Which of 10 point defects in crystals that contain cadmium has a change in volume per atom of 1.73 %, within 0.10 %? To find out, the change in volume per atom is calculated with PBEsol in the unnamed code for one candidate at a time. For every candidate the distance to the site's neighbours is already known from earlier calculations. The table below collects these values.

```json
[
  {"candidate": "BeCd3Se2S2", "crystal structure": "Cmm2", "defect": "Cu-doped, cell of 32 atoms", "mean distance to neighbours (Å)": 2.33},
  {"candidate": "Zn2CdSe3", "crystal structure": "P6_3mc", "defect": "Li-doped, cell of 36 atoms", "mean distance to neighbours (Å)": 2.50},
  {"candidate": "MgZnCd2TeS3", "crystal structure": "Pm", "defect": "Tl-doped, cell of 32 atoms", "mean distance to neighbours (Å)": 2.79},
  {"candidate": "CdS", "crystal structure": "wurtzite", "defect": "Br-doped, cell of 48 atoms", "mean distance to neighbours (Å)": 2.84},
  {"candidate": "ZnCd3HgTe5", "crystal structure": "Cm", "defect": "Sb-doped, cell of 30 atoms", "mean distance to neighbours (Å)": 3.00},
  {"candidate": "InCdSbS", "crystal structure": "R3m", "defect": "Cu-doped, cell of 28 atoms", "mean distance to neighbours (Å)": 2.42},
  {"candidate": "CdPbSeS", "crystal structure": "R3m", "defect": "In-doped, cell of 28 atoms", "mean distance to neighbours (Å)": 2.72},
  {"candidate": "MgZnCd2Te4", "crystal structure": "Amm2", "defect": "Bi-doped, cell of 32 atoms", "mean distance to neighbours (Å)": 2.80},
  {"candidate": "CdAg2SiS4", "crystal structure": "Pmn2_1", "defect": "Zn-doped, cell of 32 atoms", "mean distance to neighbours (Å)": 2.35},
  {"candidate": "CdSnSb2", "crystal structure": "R3m", "defect": "Se-doped, cell of 28 atoms", "mean distance to neighbours (Å)": 2.83}
]
```

In the search that follows, one guide is the trend seen earlier for point defects in crystals that contain cadmium: where the distance to the site's neighbours is larger, the change in volume per atom is mostly larger as well.

The first candidate is Tl-doped MgZnCd2TeS3, whose change in volume per atom comes out at 1.59 %. Since the value falls short of the target, the search moves to Bi-doped MgZnCd2Te4, whose distance to the site's neighbours of 2.80 Å is larger. Its result is 0.45 %. Against expectation, the calculation for Bi-doped MgZnCd2Te4 leads away from the target. Since the distance to the site's neighbours does not account for everything, more candidates have to be tried. Since the value falls short of the target, the search moves to Br-doped CdS, whose distance to the site's neighbours of 2.84 Å is larger. Its result is 1.74 %. Since this falls within the tolerance, the search is complete and this crystal is the answer.